This section determines the pressure at which the volume per atom of MgCdSn2S4 (Cmmm) reaches 20.6 Å³, within 0.1 Å³, using r2SCAN calculations in VASP. Calculations are available only at the settings 0, 2, 4, 6 and 8 GPa.

The search begins at 8 GPa, where the result is 19.7 Å³.

It is known that pressure lowers the volume per atom. As the result so far is too low, the search moves to 4 GPa, where the value is 20.6 Å³.

This satisfies the tolerance, which concludes the search.